We want to find the biaxial strain in the (0001) plane at which Ti2AlN (P6_3/mmc) has a strain normal to the plane of 1.492 %, allowing a tolerance of 0.100 %. The calculations use r2SCAN in the unnamed plane-wave code. The available settings for this search are -2.4, -1.2, +1.2 and +2.4 %, so the answer has to be taken from these alone.

At +2.4 %, the starting point, the result is -1.353 %. Because a crystal that is stretched in a plane usually gets thinner across it, a result that is too low tells us which side of the range to try next. We therefore choose +1.2 % and obtain -0.711 %. Based on a linear estimate through the last two runs, the target should lie at about -2.9 %. At -2.4 %, the nearest available setting, the result is 1.426 %. This is within the tolerance of the target, so the search ends here.